Below, 9 crystals that contain scandium are examined one at a time until one has an elastic constant C44 within 2.0 GPa of 97.9 GPa. Each elastic constant C44 is calculated with PET-OMAD-S in UPET. The table below lists the volume per atom of each candidate, taken from earlier calculations.

| candidate | structure | volume per atom (Å³) |
|---|---|---|
| ScGaIn2N4 | R-3m | 11.43 |
| Sc4GaN5 | R-3m | 10.78 |
| MgSc | CsCl type | 22.60 |
| ScZn2Au | Heusler | 15.75 |
| Sc3SnB | Pm-3m | 19.49 |
| Sc4AlN5 | R-3m | 10.56 |
| Sc4InN5 | R-3m | 11.43 |
| ScNiSb | half-Heusler | 18.32 |
| Sc2AlIn2N5 | R-3m | 11.14 |

Earlier results for crystals that contain scandium show that those with a larger volume per atom mostly have a lower elastic constant C44. This guides the choice of the next candidate.

1. The first candidate is ScNiSb, whose elastic constant C44 comes out at 60.5 GPa.
2. Since the value falls short of the target, ScGaIn2N4 was taken next because of its smaller volume per atom of 11.43 Å³. The result is 90.3 GPa.
3. The value lies below the target. The next candidate, Sc4AlN5, has a smaller volume per atom of 10.56 Å³ and yields 144.8 GPa.
4. Since the result exceeds the target, the next choice is Sc2AlIn2N5, whose volume per atom of 11.14 Å³ is larger. It yields 97.6 GPa.

So this is the crystal that was looked for, and no further candidates need to be checked.